Finding the pressure that gives Al2Fe3Mo3C2 (P-4m2) the wanted density

For Al2Fe3Mo3C2 (P-4m2) we search for the pressure that gives a density of 7.119 g/cm³ within 0.010 g/cm³. Each run is a PBE calculation in the unnamed code. Runs are possible only at 0, 2, 4 and 8 GPa.

At 0 GPa the result is 6.989 g/cm³. The value so far is too low. Since pressure raises the density, the next setting to try is 2 GPa, which gives 7.054 g/cm³. From the last two runs, a straight line predicts the target at roughly 4.0 GPa. The nearest setting on offer is 4 GPa. It yields 7.118 g/cm³. The result lies within the tolerance, and we stop the search at this point.